Looking through films that contain tellurium for a set value of ionisation energy

Using PBE0@PBE in GPAW 26.7.0, we go through 13 films that contain tellurium one at a time, looking for an ionisation energy of 5.32 eV within 0.06 eV. The geometries come from an earlier relaxation with PBE.

From earlier calculations we already know the band gap of each candidate:

| candidate | crystal structure | film | band gap (eV) |
|---|---|---|---|
| Zn3TeSeS(11-20) | P3m1 | 4.1 Å | 4.2 |
| MgHgTeSe(11-20) | R3m | 13.5 Å | 2.3 |
| SnPbTeSe(11-20) | R3m | 8.9 Å | 1.9 |
| Zn2TeSe(11-20) | R3m | 8.4 Å | 3.2 |
| Ge2SnTe2S(010) | Cm | 6.3 Å | 1.6 |
| Pb6Te2SeS3(110) | P2/m | 3.8 Å | 1.7 |
| Ga4TeSe5(010) | – | 12 Å, Te at the surface | 2.7 |
| CdTe(110) | zinc blende | 9.4 Å | 2.7 |
| Na2Bi2TeS3(010) | Cm | 4.2 Å | 3.5 |
| SrCaTeS(11-20) | R3m | 6.6 Å | 2.8 |
| MgCdTe2(11-20) | R3m | 13.9 Å | 3.0 |
| Cd3Te2S(10-10) | – | 12 Å, S at the surface | 2.3 |
| Mg3TeSeS(11-20) | P3m1 | 6.4 Å | 3.8 |

The choice is guided by earlier results for films that contain tellurium, in which those with a larger band gap mostly have a higher ionisation energy.

The first candidate is Zn3TeSeS(11-20), and its ionisation energy comes out as 6.85 eV.

That is too high, so next we take a crystal with a smaller band gap: MgHgTeSe(11-20), whose band gap is 2.3 eV. It gives 6.07 eV.

The value is too high. Going to a smaller band gap, the next candidate is Ge2SnTe2S(010) at 1.6 eV, giving 5.30 eV.

That matches 5.32 eV within the tolerance, so this crystal is our answer.